This search looks for a crystal among 13 crystals that contain germanium whose effective electron mass comes to 0.453 mₑ, to within 0.010 mₑ. Each is calculated in turn with revPBE in SIESTA. The crystal structures used here had been relaxed with PBEsol.

Earlier calculations supply minimum direct gap for all candidates, listed below.

| candidate | structure | minimum direct gap (eV) |
|---|---|---|
| Ga2SiGeO7 | Cm | 3.20 |
| Al2SiGeO7 | Cm | 3.69 |
| Si6GeC7 | R3m | 2.91 |
| Si4GePbN8 | F-43m | 2.00 |
| NaYGe2O6 | P4/mmm | 1.86 |
| Si3Ge3N8 | R3 | 3.29 |
| Si5GeN8 | Pm | 4.28 |
| ZrSi4GeN8 | F-43m | 3.26 |
| Si2GeSn3N8 | Pm | 1.29 |
| ZnGeN2 | Pna2_1 | 1.99 |
| HfSi4GeN8 | F-43m | 3.31 |
| Zr3GeO8 | Pmm2 | 2.18 |
| Sc2SiGeO7 | Cm | 4.62 |

Earlier results for crystals that contain germanium show that a larger minimum direct gap mostly comes with a larger effective electron mass. This guides the choice of candidate.

1. Starting point Si5GeN8, result 0.523 mₑ.
2. Result too high. Next candidate HfSi4GeN8, minimum direct gap 3.31 eV, smaller than before. Result 0.312 mₑ.
3. Linear estimate: minimum direct gap near 3.96 eV. Al2SiGeO7, at 3.69 eV, is nearest among those left and gives 0.451 mₑ.

Target met. This crystal ends the search after three runs.